Objective: find the pressure at which the lattice parameter a of AlGa2In3AsN5 (P3m1) reaches 3.354 Å within 0.003 Å. Each run is a PET-OMAD-S+D3(BJ) calculation in UPET 0.3.1. Runs are available only at the following settings: 0, 2, 4 and 8 GPa.

At 0 GPa, the calculated value is 3.421 Å. Because pressure usually shortens the lattice parameters, and the value obtained so far is too high, the search moves to 4 GPa. This run gives 3.386 Å. A straight line through the last two runs reaches the target at about 7.7 GPa. The nearest available setting is 8 GPa, which gives 3.354 Å. This is within the tolerance, and the search ends.